For WMoSeS3 (P3m1), the pressure is varied until the calculated density equals 7.028 g/cm³ within 0.020 g/cm³. All runs use rev-vdW-DF2 in CP2K 2026.2. Calculations are available only at the settings 0, 1, 2 and 3 GPa.

At 0 GPa, the first calculation yields 6.768 g/cm³. It is established that pressure raises the density. Since the value so far is too low, the search moved to 2 GPa, where the calculation gave 7.015 g/cm³. At 2 GPa, the value of 7.015 g/cm³ lies within the tolerance, so 2 GPa is the answer. In total, two runs were needed.